For MgSiO3 (R-3), we are looking for the biaxial strain in the (0001) plane that gives a volume per atom of 8.93 Å³ within 0.02 Å³. Each run is a PET-OMat-S calculation in UPET 0.3.1. The available settings are -3, -2, -1 and 0 %, and nothing in between can be run.

Starting from 0 %, we get 9.07 Å³.

Our current value is too high, and stretching a crystal usually gives it more volume. That tells us which side to search, so the next setting was −1 %, giving 8.93 Å³.

That result falls inside the tolerance, which completes the search.